Screening of crystals with the cubic perovskite structure that contain oxygen for bulk modulus

Which of 9 crystals with the cubic perovskite structure that contain oxygen has a bulk modulus of 246 GPa, within 1 GPa? The bulk modulus is calculated for one candidate at a time with r2SCAN in VASP. For each candidate, the mean nearest-neighbour distance from earlier calculations is as follows.

| candidate | mean nearest-neighbour distance (Å) |
|---|---|
| BaMoO3 | 2.187 |
| LaScO3 | 2.195 |
| LaCuO3 | 2.081 |
| SrMoO3 | 2.153 |
| GdGaO3 | 2.067 |
| GeSiO3 | 1.937 |
| PbGeO3 | 2.076 |
| CaSnO3 | 2.176 |
| CaMoO3 | 2.130 |

The choice is guided by earlier results for crystals with the cubic perovskite structure that contain oxygen, in which the bulk modulus is mostly lower where the mean nearest-neighbour distance is larger.

Calculation begins with GdGaO3, whose bulk modulus is 210 GPa.

Since the value is too low, GeSiO3 follows, with its smaller mean nearest-neighbour distance of 1.937 Å. The result is 246 GPa.

It is thus the crystal sought, found after two runs.